## A target ionisation energy among films that contain tin

Which of 12 films that contain tin has an ionisation energy of 7.183 eV, within 0.100 eV? The ionisation energy is calculated for one candidate at a time, with LDA in CP2K. Structure relaxation was done earlier, with r2SCAN. The band gap of every candidate is known from earlier calculations. It is listed in the following table.

```
candidate	crystal structure	film	band gap (eV)
Ge3Sn(10-10)	P-3m1	7.2 Å, H-capped	0.65
Si3Sn(100)	P2/m	17.1 Å, H-capped	0.37
SiSn(100)	Imm2	6.3 Å, H-capped	1.42
Cu2SnTe3(100)	Imm2	4.3 Å	0.32
GeSn5C4(11-20)	R3m	7.5 Å	0.44
MgSnAs2(110)	I-42d	4.3 Å	1.27
ZnSnO3(0001)	R-3	18.7 Å	1.61
Cs2SnCl6(111)	Fm-3m	11.9 Å	2.63
SnSeS(110)	Imma	5.3 Å	0.77
Cs2SnBr6(111)	Fm-3m	18.7 Å	1.35
Sn2Pb3Se4S(11-20)	R3m	8.5 Å	0.87
Si3GeSn2(100)	Imm2	6.1 Å, H-capped	0.88
```

For films that contain tin, earlier results link a larger band gap with a higher ionisation energy in most cases. The choice of the next candidate followed this rule. The first calculation, for GeSn5C4(11-20), gives 4.703 eV. The value is too low. The search moves to a larger band gap. ZnSnO3(0001), with 1.61 eV, gives 7.217 eV. The crystal meets the condition. The search took two runs.